### Minimum direct gap of AlGa3P4 (Amm2) as a function of pressure

The question addressed here is at which pressure the minimum direct gap of AlGa3P4 (Amm2) comes to 1.378 eV, allowing a deviation of 0.005 eV. Calculations with LDA, run in GPAW, are used to answer it. Because runs are possible only at 0, 1.5, 3, 4.5 and 6 GPa, any setting outside this list lies beyond what the data set can address.

A first calculation at 0 GPa returns 1.488 eV.

The search began at one end of the settings, where the result turned out too high. Only one direction was left open after that, and the following run, at 1.5 GPa, gave 1.460 eV.

A linear estimate from the last two runs places the target near 5.9 GPa, so the next run is made at the nearest available setting, 6 GPa. It yields 1.380 eV.

As this lies within the tolerance of the target, the search ended at this point.